Which share of Cd replaced by Ca gives CdO (rock salt) a bulk modulus of 135.78 GPa within 2.00 GPa? Runs with PBEsol in VASP 6.6.1 answer this. Runs are possible only at 0, 25, 50, 75 and 100 %.

At 0 %: 146.21 GPa. The first run used the extreme setting, and its value was too high, so only settings on one side remain. Next is 25 %, giving 136.65 GPa. The search is complete after two runs, as this result lies within tolerance.